The target is a change in volume per atom of -1.3 % for Si3Ge5 (P3m1), with a tolerance of 0.1 %. The setting varied is the pressure. Each run uses PBEsol in VASP 6.6.1. Runs were possible only at the settings 0.5, 1, 1.5 and 2 GPa.

A first calculation at 0.5 GPa returns -0.6 %. Since the first setting lies at one end of the range, a result that is too high leaves only one side open. The search moves to 1.5 GPa. This run gives -1.8 %. The last two runs suggest, on a straight line, a setting of about 1.08 GPa. The closest available choice is 1 GPa, which gives -1.2 %. This value meets the target of -1.3 % within the tolerance. The search is complete.